This section searches 10 crystals of three elements for an effective hole mass of 1.420 mₑ, with a tolerance of 0.040 mₑ. The effective hole mass is calculated for each candidate in turn, with r2SCAN in the unnamed code. The calculations start from structures that had already been relaxed with r2SCAN+D3(BJ). For each candidate, the band gap is already known from earlier calculations:

| candidate | structure | band gap (eV) |
|---|---|---|
| In2SeS | P6_3mc | 1.057 |
| ZnSn3O4 | Pmm2 | 0.626 |
| MgSn3O4 | Pmm2 | 0.590 |
| Al2PN | P-6m2 | 1.032 |
| Mo5Te2Se8 | Cm | 0.964 |
| ScSiSe3 | R-3 | 1.470 |
| Hf3SeS5 | R3 | 1.257 |
| Zr2SeS3 | Cm | 1.019 |
| Zr2Se3S | Cm | 0.730 |
| Sn3SeS5 | R3 | 1.570 |

The choice is guided by a trend seen in earlier results for crystals of three elements: those with a larger band gap mostly show a larger effective hole mass. For the first candidate, ZnSn3O4, the result is 0.543 mₑ. That is too low, so a crystal with a larger band gap comes next: Al2PN, whose band gap is 1.032 eV. It gives 1.394 mₑ. This crystal is the one that was looked for, so the search ends after two runs.